At which biaxial strain in the (110) plane does the density of ScAl3 (Cu3Au type) come to 3.31 g/cm³, within 0.01 g/cm³? Calculations with PBEsol, run in the unnamed plane-wave code, are used to find out. Results can only be obtained for -4.5, -3, -1.5 and 0 %.

The first run, at 0 %, gives 3.10 g/cm³. At this stage the result is too low. It is known that stretching a crystal usually lowers its density, so the search moved to -3 %, which gave 3.24 g/cm³. The last two runs, joined by a straight line, reach the target at approximately -4.5 %. The next run is therefore at -4.5 %, which gives 3.31 g/cm³. This lies within the tolerance, so the search ends here.